### Determination of the share of Ge replaced by Sn at which Ge (diamond) attains a target lattice parameter c

It was to be determined at which share of Ge replaced by Sn the lattice parameter c of Ge (diamond) comes to 6.4756 Å within 0.0400 Å. Calculations were performed with the unnamed code at the PBE level. For this search, computations are limited to the settings 0, 25, 50, 75 and 100 %.

The starting point was 0 %, for which 5.7577 Å was found. A value below the target was obtained in the first run, which used a setting at one end of the range. The search is therefore continued on the one remaining side, with 25 %. The result is 6.0126 Å. According to a straight line through the last two runs, the target lies at about 70 %. The closest setting available, 75 %, gave 6.4538 Å. This lies within the tolerance, and the search is ended.